The electron affinity of SnPbO2 (single layer) is to be brought to 2.241 eV, within 0.010 eV, by choosing the biaxial strain in its plane. Each run is a PBE calculation in VASP 6.6.1. The runs are restricted to 0, +0.8, +1.6 and +3.2 %, and no other settings are available.

Run 1 at +0.8 %: 2.203 eV. Too low, but the direction cannot be judged from one point. A second run at 0 % gives 2.159 eV. A straight line through the last two runs reaches the target at about +1.49 %. The nearest available setting is +1.6 %, which gives 2.244 eV. This is within the tolerance of the target, so the search ends here.